To identify which of 12 crystals of 5 elements had an effective electron mass of 0.391 mₑ within 0.020 mₑ, the candidates were calculated individually with PBE in Quantum ESPRESSO. Earlier calculations had already provided the minimum direct gap for each candidate, as shown below.

```
candidate             minimum direct gap (eV)
LiZnP2HO7 (P-1)                          4.63
KCaCO3F (P-6m2)                          4.40
Al4Ga2As4PN (C222)                       0.31
RbSrLaMoO6 (F-43m)                       1.96
ZrSiGe3SnN8 (Pm)                         1.42
SiGe3SnPbN8 (Pm)                         0.66
BaCaYTaO6 (F-43m)                        3.42
SrCaLi8B4O12 (P2/m)                      4.62
BaCaYPO6 (F-43m)                         4.35
KSrCO3F (P-6m2)                          4.13
Cs3Rb2KBr3Cl3 (Cmm2)                     4.31
BaCaLuAsO6 (F-43m)                       3.21
```

In earlier results for crystals of 5 elements, crystals whose minimum direct gap was larger mostly also had a larger effective electron mass. Candidates were chosen with this in mind. Starting with SrCaLi8B4O12, the calculation gave 0.607 mₑ. The value lay above the target, so the search moved to a smaller minimum direct gap. For BaCaLuAsO6, with 3.21 eV, the calculation gave 0.388 mₑ. The value agreed with the target of 0.391 mₑ, so this crystal was taken as the one sought.